The question was at which biaxial strain in the (010) plane the density of YSc4GaN6 (Cmmm) reaches 4.956 g/cm³, within 0.010 g/cm³. I answered it with PET-MAD-S 1.6 calculations in UPET 0.3.1. Only -1.6, -0.8, 0, +0.8 and +1.6 % are available as settings for these runs.

At 0 %, the first result was 5.005 g/cm³.
With the current value too high, and given that stretching a crystal usually lowers its density, the sensible next step was +1.6 %. It produced 4.894 g/cm³.
A straight line through the last two runs reaches the target at about +0.71 %. The nearest setting available is +0.8 %, which gave 4.950 g/cm³.
That was close enough, so the search ended after three runs.